**Bulk modulus across crystals that contain hafnium and the search for a target value**

We want to find, among 9 crystals that contain hafnium, one with a bulk modulus of 82.83 GPa, give or take 6.00 GPa. I calculate the bulk modulus with PET-OMat-S in UPET for one candidate after the other.

Earlier calculations give the formation energy for every candidate, as follows:

| candidate | structure | formation energy (eV/atom) |
|---|---|---|
| Hf3Si3N8 | R3 | -1.2107 |
| Hf2NbVN4 | Cm | -1.4312 |
| HfNbGa4 | Pmmm | -0.1985 |
| HfSi5Ge2C4 | Pmm2 | 0.1271 |
| HfTiB2 | P2_1/m | -0.7484 |
| Hf2NiPtGe2 | P-4m2 | -0.8371 |
| Cs2HfPCl | P-6m2 | -0.8011 |
| HfSnS4 | Pc | -0.8212 |
| HfTaNb2N4 | Pmm2 | -1.2627 |

For crystals that contain hafnium, earlier results suggest that the formation energy and the bulk modulus mostly move in opposite directions: a higher formation energy tends to mean a lower bulk modulus. I chose the candidates with this in mind.

First came Cs2HfPCl. Its bulk modulus came out at 27.00 GPa. Too low, so the search moved to a lower formation energy. The next candidate, Hf3Si3N8 with -1.2107 eV/atom, gave 160.01 GPa. The linear estimate from the last two results is a formation energy of about -0.9730 eV/atom. The remaining candidate nearest to that is Hf2NiPtGe2, at -0.8371 eV/atom, and it gave 142.73 GPa. The value is too high, so the next choice was HfSnS4, whose formation energy is higher at -0.8212 eV/atom. It came out at 79.45 GPa. Since that is close enough to 82.83 GPa, this crystal is the one the search was meant to find, and the search ends after four runs.